This memo records a search for the share of P replaced by N at which LiZnP (half-Heusler) reaches a mean nearest-neighbour distance of 2.182 Å, give or take 0.020 Å. All runs use PBEsol in VASP. The settings open to me are 0, 25, 50, 75 and 100 %. Nothing in between can be run.

A first calculation at 0 % yields 2.457 Å. The first run was at the end of the setting range, and its value was too high. With only one direction left, I moved to 50 %, which gave 2.230 Å. Since the change went the right way but fell short, the next setting is 100 %, further along. Result: 2.104 Å. A linear estimate from the last two points puts the target near 69 %. I ran the closest setting, 75 %, and got 2.180 Å. This is close enough to the target of 2.182 Å, and the search ends after four runs.